The task was to determine the biaxial strain in the (001) plane that brings the band gap of HfTiO4 (Cmmm) to 4.38 eV within 0.01 eV. I used GLLB-SC in GPAW for this. The crystal structures had been relaxed beforehand with PBEsol. The calculations can only be carried out at -1.6, -0.8, 0, +0.8 and +1.6 %, so the answer is limited to these settings.

The starting point was -0.8 %, where the result was 4.32 eV. Since the value was too low and the direction was not yet known, I made a second run at +0.8 %, obtaining 4.22 eV. On a straight line through the two latest runs, the target falls at about -1.76 %. The run at -1.6 %, the closest available, gave 4.38 eV. As this is within the tolerance, no further runs were needed. The search took three runs in total.